### Elastic constant C12 across crystals of space group P4/mmm: search for a target value

This search goes through 13 crystals of space group P4/mmm, calculating the elastic constant C12 of each in turn with SevenNet-l3i5 in SevenNet, until one reaches 139 GPa within 5 GPa. From earlier calculations, each candidate has a known volume per atom:

```
candidate,volume per atom (Å³)
Mg2SnPCl3,22.78
Ba2HfReO6,14.21
Al4CuAg,17.89
Co2NiCu3,11.39
NbV3,14.79
ScAlP2,17.64
Mg4SiGe,21.67
CaHf2SnO6,14.01
ZrTiPb2O6,13.80
TiPbSeO2,16.72
Mg2ZrSnO6,13.57
K2ReCl2F4,21.47
FeCo6Pt,11.57
```

Among crystals of space group P4/mmm, earlier results show that a larger volume per atom mostly goes with a lower elastic constant C12, and the choice follows this.

A first calculation, for Mg2SnPCl3, returns 35 GPa. Too low. Turning to a smaller volume per atom, the next candidate is NbV3 (14.79 Å³), which gives 165 GPa. Linear estimate: a volume per atom near 16.39 Å³. The closest remaining candidate is TiPbSeO2 at 16.72 Å³, which yields 139 GPa. The search ends here, after three runs: this crystal meets the target, 139 GPa.